## The biaxial strain in the (001) plane that gives ScAlN2 (P-4m2) a chosen volume per atom

This entry finds the biaxial strain in the (001) plane at which the volume per atom of ScAlN2 (P-4m2) reaches 12.058 Å³, within 0.010 Å³. Calculations with PBEsol in VASP supply each value. Only the settings -2.4, -1.6, -0.8 and 0 % are available for this search.

At 0 %, the first calculation gives 12.306 Å³. The value so far is too high. Since stretching a crystal usually gives it more volume, the search moves to −1.6 %, which gives 12.145 Å³. A straight line through the last two runs reaches the target at about −2.46 %. The nearest available setting is −2.4 %, and it gives 12.053 Å³. This lies within the tolerance, so the search stops here.

All runs appear below in the sequence in which they were carried out.

| strain (%) | volume per atom (Å³) |
|---|---|
| 0 | 12.306 |
| −1.6 | 12.145 |
| −2.4 | 12.053 |